The task here is to find, among 11 crystals that contain tin, a crystal whose shear modulus is 33.76 GPa within 3.00 GPa. Each candidate is calculated in turn with MACE-MPA-0 in MACE 0.3.16.

As a starting point, earlier calculations supply the volume per atom of each candidate, summarised below.

| candidate | structure | volume per atom (Å³) |
|---|---|---|
| CsSnCl3 | cubic perovskite | 35.62 |
| CaMg5GeSnO2 | Amm2 | 17.04 |
| CdSnTeS | R3m | 27.11 |
| Si12Sn3C | P3m1 | 21.29 |
| RbSn2As3O12 | R-3 | 15.46 |
| Sn4S7O | R3m | 22.96 |
| Ba2TiSnO6 | P4/mmm | 13.83 |
| AgSn3 | P-6m2 | 25.27 |
| KLuSn2O6 | P4/mmm | 13.30 |
| In3CuAu2Sn6 | Cm | 26.27 |
| FeNiSn2 | P6/mmm | 17.66 |

Earlier results for crystals that contain tin show that those with a larger volume per atom mostly have a lower shear modulus. We use this to guide the choice among the candidates.

The first candidate is AgSn3. Its shear modulus is 3.51 GPa.

The result lies below the target, and we therefore turn to a crystal with a smaller volume per atom: FeNiSn2, whose volume per atom is 17.66 Å³. It gives 52.34 GPa.

From a straight line through the two latest results, the target should be near a volume per atom of 20.56 Å³. The nearest candidate left is Si12Sn3C, at 21.29 Å³, with a result of 33.71 GPa.

Since the result falls within the tolerance, the search ends with this crystal.